Tuning the minimum direct gap of SiC (zinc blende): a search over biaxial strain in the (110) plane

At which biaxial strain in the (110) plane does the minimum direct gap of SiC (zinc blende) come to 4.31 eV, within 0.03 eV? Calculations with PBE, run in FLEUR, are used to find out. The geometries come from an earlier relaxation with PBEsol. Results can only be obtained for 0, +1.5, +3 and +4.5 %.

The initial calculation, at 0 %, returns 4.55 eV. With the first result too high at an end of the range, only one side of the settings was left to try. Setting +1.5 % came next and yielded 4.33 eV. The result is within the tolerance, and no further runs are needed.